The aim is to find the pressure at which the mean nearest-neighbour distance of WS2 (R3m) equals 2.408 Å to within 0.001 Å. Calculations were performed with GFN1-xTB in tblite. The computed settings are restricted to 0, 1.5, 3 and 4.5 GPa.

Starting at 0 GPa, the calculation gives 2.418 Å.

The result is too high. The side of the next step is fixed by the fact that pressure usually brings the atoms closer together, and the run at 3 GPa gave 2.409 Å. This is within the tolerance, and the search ends after two runs.